We search 13 crystals that contain oxygen for one whose band gap equals 2.801 eV within 0.200 eV. Each candidate requires a calculation with PBEsol+D3(BJ), carried out in GPAW. The calculations use structures that had previously been relaxed with r2SCAN.

For all candidates, the mean atomic mass is known in advance:

| candidate | mean atomic mass (u) |
|---|---|
| Mg2Zn2CdO5 (Imm2) | 37.2 |
| SiGeO4 (P-6m2) | 27.5 |
| Mg2Zn3O5 (Imm2) | 32.5 |
| SnSiO4 (F-43m) | 35.1 |
| TeO3 (R-3c) | 43.9 |
| CdO2 (Pa-3) | 48.1 |
| As2SeO2 (I4/mmm) | 52.2 |
| CaZn2CdO4 (P3m1) | 43.4 |
| Si3GeO8 (P-4m2) | 23.7 |
| InCuO (P4_322) | 64.8 |
| NaLaPb2O6 (P4/mmm) | 67.2 |
| ZnCdO2 (P3m1) | 52.4 |
| ZnCdSn2O6 (R3) | 51.1 |

In earlier results for crystals that contain oxygen, the mean atomic mass and the band gap mostly move in opposite directions: a higher mean atomic mass goes with a smaller band gap. This is used to select the next candidate.

For As2SeO2, taken first, the result is 0.000 eV. Since the value lies below the target, SiGeO4 follows, with its lower mean atomic mass of 27.5 u. It yields 4.240 eV. A linear estimate from the last two results suggests a mean atomic mass of about 35.9 u. The closest remaining candidate is SnSiO4, at 35.1 u, which yields 2.921 eV. This agrees with the target of 2.801 eV within the tolerance, which identifies the crystal sought after three runs.